The question here is which biaxial strain in the (001) plane gives Te (Pm-3m) a strain normal to the plane of 0.578 %, within 0.100 %. We calculate the strain normal to the plane with LDA, using VASP 6.6.1. Only the settings -2, -1, +1 and +2 % are open to us for calculations.

The first run, at −2 %, gives 1.379 %. The current value is too high, and a crystal that is stretched in a plane usually gets thinner across it. The next setting is therefore +1 %. It returns −0.617 %. A linear estimate from the last two points puts the target at about −0.8 %. The closest setting available is −1 %, and it yields 0.582 %. The search stops here, with three runs in total, because this value matches 0.578 % closely enough.